Mean nearest-neighbour distance of Sb (R-3m) as a function of pressure

This part of the data set records a search for the pressure that brings the mean nearest-neighbour distance of Sb (R-3m) to 2.9271 Å, to within 0.0006 Å, using calculations with PBEsol in VASP. Because runs are possible only at 0, 0.5, 1, 1.5 and 2 GPa, any setting outside this list lies beyond what the data set can address.

At 0 GPa, the starting point, the calculation yields 2.9328 Å. The value so far was too high, and since pressure usually brings the atoms closer together, the search moved to 1 GPa, which gave 2.9268 Å. With this the search was complete, since the result is within the tolerance.